At which biaxial strain in the (010) plane does the maximum atomic spin moment of FeAs (Pnma) reach 1.21 μB, to within 0.01 μB? We answer this with WC calculations in SIESTA. The crystal structures were relaxed beforehand with PBE. Runs are possible only at the following settings: -2.4, -1.2, 0, +1.2 and +2.4 %.

The search begins with a run at 0 %, which gives 1.27 μB. Too high so far, and with one point the direction is unknown. The run at −2.4 % gives 1.13 μB. A linear estimate from the last two runs puts the target near −1.0 %. We run at −1.2 %, the closest setting available, and get 1.21 μB. This is within the tolerance, so the search ends here.